Calculations with PET-MAD-S 1.6 in UPET are used to find the biaxial strain in the (0001) plane that brings the strain normal to the plane of MgZnO2 (P3m1) to 2.16 %, within 0.20 %. Calculations are available only at the following settings: -2, -1, +1 and +2 %.

Starting at +2 %, the value comes out as −2.63 %. Because a crystal that is stretched in a plane usually gets thinner across it and the value so far is too low, +1 % is the setting to try next. It gives −1.20 %. A straight line through the last two runs reaches the target at about −1.3 %. The nearest available setting, −1 %, gives 1.07 %. By a linear estimate, the target lies at about −2.0 %. The next run uses the nearest available setting, −2 %, and gives 2.06 %. This meets the target of 2.16 %: −2 % gives 2.06 %, after four runs.